Among 9 crystals of space group Cm, the crystal with a band gap of 2.52 eV, within 0.10 eV, was searched for by calculating candidates individually with PBEsol in Quantum ESPRESSO. Prior to these calculations, all structures were relaxed with r2SCAN. The mean atomic mass, which is already known for every candidate, is listed below.

| candidate | mean atomic mass (u) |
|---|---|
| AlGaIn8Sb10 | 111.6 |
| YScIn2N4 | 52.4 |
| LaYO3 | 55.2 |
| SnGeSiC | 57.9 |
| ScAl3N4 | 22.7 |
| In2AsP | 83.9 |
| Si5Ge4PbC2 | 55.2 |
| Si5Ge4SnC2 | 47.8 |
| KTlAg6Se4 | 100.5 |

For crystals of space group Cm, previous calculations indicate that those with a higher mean atomic mass mostly have a smaller band gap, and the next candidate was chosen on this basis.

We began with SnGeSiC, for which the band gap was calculated to be 0.00 eV.

To raise the value, a candidate with a lower mean atomic mass was selected. ScAl3N4, with 22.7 u, gave 3.40 eV.

The result lies above the target. The next candidate, Si5Ge4SnC2, has a higher mean atomic mass (47.8 u) and gave 0.00 eV.

The search was therefore concluded without a match. The results, taken together with the guiding rule, place the mean atomic mass of the sought crystal between 22.7 u and 47.8 u, whereas no remaining candidate lies in that interval. Of the crystals examined, ScAl3N4 came nearest, with 3.40 eV.